Dependence of the lattice parameter b of SiGe2C (Cm) on the share of Ge replaced by Ga and search for a target value

For SiGe2C (Cm), the share of Ge replaced by Ga is sought at which a lattice parameter b of 3.400 Å is obtained, with a tolerance of 0.004 Å. All runs were carried out with PBEsol in VASP. The set of settings for which runs are possible is limited to 0, 6.25, 12.5 and 25 %.

At 0 %, a value of 3.485 Å is obtained.

With the first run placed at the extreme setting and its value too high, all remaining candidates lay on one side. Of these, 12.5 % was calculated next and yielded 3.456 Å.

The previous step went in the right direction but not far enough. The next calculation is therefore performed further on, at 25 %, and gives 3.402 Å.

This is within the tolerance of the target, 3.400 Å, and the search was ended after three runs.